Which of the films that contain scandium has the ionisation energy we want

I used PBEsol in GPAW 26.7.0 to find which of 10 films that contain scandium reaches an ionisation energy of 5.084 eV. The tolerance was 0.100 eV, and each run covered one candidate.

Each candidate's band gap is known from earlier calculations, as follows:

| candidate | crystal structure | film | band gap (eV) |
|---|---|---|---|
| Y2Sc2InN5(010) | Immm | 7.0 Å | 0.7 |
| Sc2TiSiO7(010) | Cm | 13.0 Å | 3.8 |
| YScAlN3(11-20) | P3m1 | 4.8 Å | 0.6 |
| ScNbO4(100) | Pmn2_1 | 10.2 Å | 2.5 |
| LiScS2(11-20) | P-6m2 | 13.0 Å | 1.3 |
| Sc2BiSBrO3(101) | – | 7 Å, S at the surface | 2.9 |
| Sc2S3(010) | C2/m | 5.5 Å | 1.4 |
| YScIn2N4(010) | Cm | 6.6 Å | 0.3 |
| Cs2NaScI6(110) | Fm-3m | 8.4 Å | 2.5 |
| Sc2TaNbO8(001) | Immm | 3.4 Å | 2.2 |

The choice was guided by earlier results for films that contain scandium. In those, a larger band gap mostly came with a higher ionisation energy.

The search began with Sc2S3(010). That gives 5.294 eV. The value is too high. Next came LiScS2(11-20), with a smaller band gap of 1.3 eV. That gives 5.072 eV. That settles it, after two runs in total.